We want the share of Se replaced by Te at which the mean nearest-neighbour distance of ZrSeS (single layer) comes to 2.636 Å, give or take 0.003 Å, and we are finding it with SevenNet-0 in SevenNet. The available settings are 0, 25, 50 and 75 %, and nothing in between can be run.

First up is the run at 50 %, which gives 2.653 Å.

Too high so far. To see which way the value moves, we ran a second point at 0 % and got 2.624 Å.

From the last two points, a straight line hits the target at roughly 21 %. The closest setting on offer is 25 %, with a result of 2.634 Å.

This is close enough to the target of 2.636 Å, and we stop after three runs.